For CsO (Immm), the question is which share of Cs replaced by Rb gives a lattice parameter a of 4.2864 Å, with a tolerance of 0.0060 Å. The runs use PBEsol in VASP. Calculations are available only at 0, 25, 50, 75 and 100 %.

Starting at 50 %, the result is 4.2157 Å. That is too low. To find out which way the value moves, a second run is made at 25 %, and it gives 4.2533 Å. A linear estimate from the two latest runs gives about 3 %. Running at 0 %, the closest available setting, yields 4.2893 Å. This meets the target of 4.2864 Å within the tolerance, which ends the search.